Searching crystals that contain lithium for a chosen band gap

The search covers 8 crystals that contain lithium, looking for one with a band gap of 2.700 eV, within 0.100 eV. Each candidate is calculated separately with LDA in the unnamed code. The following table lists the formation energy of the candidates, known from earlier calculations.

```
candidate	structure	formation energy (eV/atom)
Li8SnO6	P6_3cm	-2.0695
LiTaO3	Amm2	-2.9002
RbLiTaNbO6	R3m	-2.8471
Li3PSe4	I-42m	-0.7607
LiS3N	R-3c	-0.1871
Li2BiAsO6	P4/m	-1.4144
LiMoPO5	Pnma	-2.3838
Li2TaVO6	C2/m	-2.7161
```

Within crystals that contain lithium, earlier results link a higher formation energy to a smaller band gap in most cases. That link steers the choice. Calculated first, LiMoPO5 yields a band gap of 0.000 eV. Since the result is too low, the search turns to LiTaO3, whose formation energy is lower at −2.9002 eV/atom. Its result is 2.642 eV. That is close enough to the target to end the search, after two runs, with this crystal.